Calculations with PBEsol in GPAW were used to determine the thickness of a film with (001) faces at which SrF2 (Pnma) attains an ionisation energy of 8.59 eV, within 0.07 eV. Only the settings 3.7, 7.4, 11.1 and 14.8 Å are accessible in the present set of runs.

At 14.8 Å, the initial calculation yields 7.23 eV. 11.1 Å was tried next, because the first run, made at the end of the range of settings, gave a value that was too low and left candidates on one side only. It gave 7.26 eV. Moving further in the same direction, to 7.4 Å, yields 7.54 eV. Because the previous step did not go far enough, the next run was at 3.7 Å. It gives 8.58 eV. The result agrees with the target of 8.59 eV within the tolerance, so the search stopped here.